Goal: an electron affinity of 4.343 eV, with a tolerance of 0.050 eV. Candidates: 13 films that contain gallium. Method: PBE in GPAW 26.7.0, one crystal per run. Below, the band gap of each candidate, taken from earlier calculations.

```
candidate,crystal structure,film,band gap (eV)
AlGa2As3(100),Imm2,8.1 Å,1.123
AlGa2SbP2(11-20),P3m1,6.1 Å,0.314
LiGaSe2(11-20),R3m,6.1 Å,1.452
Ca4LiGaAs4(010),Cm,4.2 Å,1.050
AlGaInAs3(100),Imm2,6.2 Å,0.297
GaIn2Sb3(010),Imm2,13.8 Å,0.260
Al2Ga3AsP4(100),Imm2,5.9 Å,0.511
AlGa2Sb3(100),Imm2,4.4 Å,1.091
Ga2InSb2As(11-20),P3m1,6.6 Å,0.362
LiGaAsI(11-20),R3m,8.3 Å,1.371
GaInSbAs(11-20),P3m1,6.5 Å,0.476
Al5Ga5As6P4(11-20),–,"10 Å, P at the surface",0.884
Al4GaAs5(100),Imm2,6.1 Å,0.346
```

For films that contain gallium, a larger band gap has mostly come with a smaller electron affinity in earlier results, and the choice uses this. AlGaInAs3(100) comes first, with an electron affinity of 4.701 eV. Above target, so Al2Ga3AsP4(100) is chosen for its larger band gap of 0.511 eV. It yields 4.875 eV. The rule of thumb fails for Al2Ga3AsP4(100), whose result drifted from the target. More than band gap is at work. To bring the value down, the next candidate has a larger band gap: Ca4LiGaAs4(010) (1.050 eV). It returns 3.431 eV. Below target, so Al5Ga5As6P4(11-20) is chosen for its smaller band gap of 0.884 eV. It yields 4.316 eV. The search ends here, after four runs. This crystal is the one sought.